Calculations with r2SCAN+rVV10, run in VASP, were set up to find the pressure at which the density of ZrTi2Si2Ge (Cmmm) reached 5.86 g/cm³, give or take 0.03 g/cm³. Only a fixed set of settings was available for the simulations: 0, 5, 10 and 15 GPa.

At 0 GPa, the starting point, the result was 5.43 g/cm³. The value so far was too low. Since pressure raises the density, the next run used 10 GPa, which gave 5.85 g/cm³. The value was within the tolerance of the target, which ended the search after two runs.